VAgSeO5 (Pbcm): finding the biaxial strain in the (100) plane that gives the wanted in-plane stress

Goal for VAgSeO5 (Pbcm): find the biaxial strain in the (100) plane that gives an in-plane stress of 2.3 GPa, to within 0.2 GPa. Runs are done in VASP at the PBEsol level. We can set up runs at -1.5, -0.75, +0.75 and +1.5 % and at no other setting.

Run 1, at +0.75 %, yields 1.1 GPa. Current value too low. As more stretching needs more tensile stress, +1.5 % is the setting to try now. It gives 2.2 GPa. That is within the tolerance of the target, so the search stops here.